Using LDA in VASP 6.6.1, I look for the thickness of a film with (110) faces at which TiO2 (P4_2/mnm) reaches an ionisation energy of 7.738 eV, within 0.010 eV. Available settings: 6.4, 9.7, 12.9 and 16.1 Å. Calculations at other settings are not possible.

Run one, at 12.9 Å: 7.707 eV. That is too low, and one run does not show which way to go, so I try 16.1 Å. It gives 7.630 eV. Wrong direction. I switch to 9.7 Å on the other side and get 7.743 eV. The value is close enough to 7.738 eV, so I end the search after three runs.